For As (R-3m), we seek the strain along [1-100] under uniaxial stress giving a transverse strain of 0.436 %, with a tolerance of 0.080 %, from PBE+D3(BJ) calculations carried out in GPAW. Calculations are available only at -2.4, -1.2, +1.2 and +2.4 %.

Starting at −2.4 %, we obtain 0.822 %.

The value so far is too high. Since a crystal that is stretched in one direction usually shrinks across it, the next run used −1.2 %, which gave 0.393 %. The result meets the target of 0.436 % within the tolerance, ending the search after two runs.